For NbFe6Ge6 (P6/mmm), the task is to tune the shear strain between [1-100] and [0001] until the mean nearest-neighbour distance is 2.5176 Å, within 0.0020 Å. Each setting is calculated with PET-OMat-S in UPET 0.3.1. We can run the calculation at 0, +1.5, +3 and +4.5 %, but not at settings between these values.

At +3 %, the starting point, the result is 2.4917 Å.

This is too low. A single run says nothing about which way the value moves, so we tried +4.5 % as well and got 2.4796 Å.

Taking a straight line through the last two runs, we expect the target near -0.2 %. The run at 0 %, the nearest setting available, gives 2.5167 Å.

The value is within the tolerance, and we stopped the search at this point, after three runs in total.